**Which of the crystals that contain potassium has the required band gap**

Target: a band gap of 2.050 eV, within 0.100 eV, among 11 crystals that contain potassium. Candidates were calculated one by one with r2SCAN in VASP 6.6.1. For each candidate, the formation energy from earlier calculations is as follows:

| candidate | structure | formation energy (eV/atom) |
|---|---|---|
| KIn2SbC | P4mm | 0.4134 |
| KTiTlF6 | P3m1 | -3.2712 |
| K3LiO2 | Pn-3m | -1.1453 |
| KIn2MoF6 | Fm-3m | -2.3335 |
| K2Bi4S7 | C2/c | -0.6979 |
| K2PtCl4 | P4/mmm | -1.5672 |
| KAuS | Cmcm | -0.8895 |
| K2GeSnSb2 | P3m1 | -0.3674 |
| KLaZrSnO6 | I-4 | -2.9665 |
| K4ZnAs2 | R-3m | -0.5896 |
| KYSn2O6 | P4/mmm | -2.3114 |

Going by earlier results for crystals that contain potassium, candidates with a higher formation energy should mostly have a smaller band gap, so the choice is made on that basis.

The first candidate is KYSn2O6, with a band gap of 2.335 eV. Above the target, hence a higher formation energy: K2PtCl4, with -1.5672 eV/atom, gives 2.081 eV. That identifies the crystal sought, and no further candidates are needed.